## Locating a crystal with a set elastic constant C33 among crystals of space group P-6m2

This report covers a search among 12 crystals of space group P-6m2 for an elastic constant C33 of 381 GPa within 20 GPa. Each candidate is calculated separately with PET-OMat-S in UPET.

For each candidate, the volume per atom from earlier calculations is as follows.

```
candidate    volume per atom (Å³)
V2PSe                        14.5
AlCo6W                       11.4
Sc7V                         23.2
TaNb4P5                      16.2
Nb5VN6                       10.6
KAgMo2C2                     15.5
MgMn6Ga3As3                  14.3
Al6CuRu                      15.5
Nb4VN5                       10.6
Sr3Te2Se                     36.0
Fe2SiGe                      13.7
LaNiAg                       22.4
```

Guiding rule, from earlier results for crystals of space group P-6m2: the volume per atom and the elastic constant C33 mostly move in opposite directions, so a larger volume per atom points to a lower elastic constant C33.

MgMn6Ga3As3 is calculated first and gives 232 GPa. Too low. Moving to a smaller volume per atom, Nb5VN6 (10.6 Å³) is calculated and yields 609 GPa. Linear estimate from the last two points: volume per atom about 12.8 Å³. The closest remaining candidate is Fe2SiGe, at 13.7 Å³, which yields 283 GPa. The last two results, joined by a straight line, point to a volume per atom of roughly 12.8 Å³. Next: AlCo6W (11.4 Å³), result 369 GPa. The value agrees with 381 GPa within tolerance, which identifies this crystal as the one being searched for.